To see where the Poisson's ratio of LiIn2BiSe2 (I-4m2) comes to 0.3238 within 0.0004, I varied the share of Se replaced by S and calculated each case with PBEsol in the unnamed plane-wave code. Runs are possible only at 0, 25, 50, 75 and 100 %.

My first run, at 25 %, gave 0.3225.

The result fell short of the target. I needed a second point to find the direction, so I tried 75 %. That gave 0.3266.

The last two runs, joined by a straight line, point to about 41 %. I went with 50 %, the closest I could do, which gave 0.3236.

Close enough to the target, so I stopped here.